At which pressure does the density of BaS (rock salt) reach 4.54 g/cm³, give or take 0.01 g/cm³? Calculations with PBEsol in Quantum ESPRESSO can answer that. The possible settings are 0, 0.5, 1 and 1.5 GPa. Runs at other values are not an option.

A first calculation at 0 GPa yields 4.41 g/cm³.

With the current value too low, we can use a simple physical fact. Pressure raises the density. Following this, the search moves to 1 GPa and obtains 4.50 g/cm³.

The last two runs, joined by a straight line, reach the target at roughly 1.44 GPa. So the next run is at 1.5 GPa, the nearest setting available, giving 4.54 g/cm³.

This meets the target of 4.54 g/cm³ within the tolerance, so no further runs are needed. In all, the search took three runs.